This problem asks for the pressure that brings the mean nearest-neighbour distance of Ga2InP3 (Imm2) to 2.3459 Å, within 0.0030 Å. Each run is a PBEsol calculation in Quantum ESPRESSO 7.5. Calculations can be carried out only at the following settings: 0, 2, 4 and 8 GPa.

The initial calculation at 0 GPa yields 2.3808 Å. The result so far is too high, and since pressure usually brings the atoms closer together, the setting 4 GPa is the appropriate next step. It gives 2.3450 Å. The target is thus met within the tolerance, and the search concludes after two runs. An interpolation between the runs places the exact value of 2.3459 Å at about 3.90 GPa.